The aim is to find the pressure at which the band gap of Ga3AlAs4 (P3m1) reaches 1.14 eV, within 0.02 eV. Calculations with r2SCAN+D4 in VASP are used to answer this. The crystal structures were relaxed beforehand with a different method, PBE. Calculations are available only at the settings 0, 1, 2, 3 and 4 GPa.

At 0 GPa, the first calculation yields 0.79 eV. The result of the first run, made at an end of the range, is too low. Only settings on one side are left, and 1 GPa comes next, giving 0.89 eV. The last step went in the right direction but not far enough, so the next run is made further on, at 2 GPa. It gives 0.98 eV. The last two results, joined by a straight line, point to about 3.8 GPa. Since the nearest available setting is 4 GPa, the next run is made there. It gives 1.13 eV. That result is within the tolerance, and the search is complete after four runs.